### Which of the crystals that contain zirconium has the wanted bulk modulus

Using MACE-MPA-0+D3(BJ) in MACE, I went through 10 crystals that contain zirconium one at a time to find one with a bulk modulus of 166.0 GPa, allowing 5.0 GPa. Earlier calculations had given the formation energy for every candidate, listed below.

| candidate | structure | formation energy (eV/atom) |
|---|---|---|
| SrZr2PbO6 | Pmm2 | −3.04 |
| ZrHfSeS3 | P3m1 | −1.60 |
| ZrSnS4 | P2/m | −1.05 |
| ZrHfO4 | I-4m2 | −3.64 |
| ZrSeS | P3m1 | −1.50 |
| Zr2Se3S | P3m1 | −1.43 |
| Ba2Sr2Zr3HfO12 | P-1 | −3.51 |
| Sr2ZrPbO6 | P4/mmm | −2.65 |
| KLaZr2O6 | Pmm2 | −3.38 |
| Ba2ZrSnO6 | P4/mmm | −2.97 |

For crystals that contain zirconium, a higher formation energy had mostly gone with a lower bulk modulus in earlier results. I chose candidates with that in mind.

I started with Zr2Se3S, which gave 34.4 GPa.

That was too low, so I took a crystal with a lower formation energy next: ZrHfO4, with a formation energy of −3.64 eV/atom. It gave 163.1 GPa.

Since that was close enough to 166.0 GPa, this crystal was the one sought.